The question here is which of 12 crystals of space group I-42m has a band gap of 3.625 eV, within 0.200 eV. The band gap is calculated one candidate at a time with HSE06@PBE in GPAW 26.7.0. The geometries were taken from an earlier relaxation with PBEsol.

Each candidate's mean atomic mass, which is known beforehand, is given below.

| candidate | mean atomic mass (u) |
|---|---|
| BaCaHf2O6 | 63.04 |
| LaYGa2O6 | 46.33 |
| K6ZnCdH10 | 23.47 |
| Ga3AlN4 | 36.52 |
| Rb2HgSnTe4 | 125.08 |
| NaAg2PS4 | 49.74 |
| K2HgSnTe4 | 113.49 |
| KNa2SbS4 | 41.88 |
| LiGa2AgS4 | 47.81 |
| MgZn3S4 | 43.59 |
| Hf3SnS8 | 75.89 |
| Cs2HgSnTe4 | 136.94 |

Among crystals of space group I-42m, a higher mean atomic mass has mostly gone together with a smaller band gap in earlier results. The search uses this as a guide.

1. The search begins with K2HgSnTe4. Its calculated band gap is 0.981 eV.
2. The result lies below the target. We therefore move to a lower mean atomic mass and calculate NaAg2PS4 (49.74 u), which yields 2.741 eV.
3. Since the value is too low, the next candidate is Ga3AlN4, with a lower mean atomic mass of 36.52 u. Its result is 3.635 eV.

It matches the target of 3.625 eV within the tolerance, and the search stops after three runs.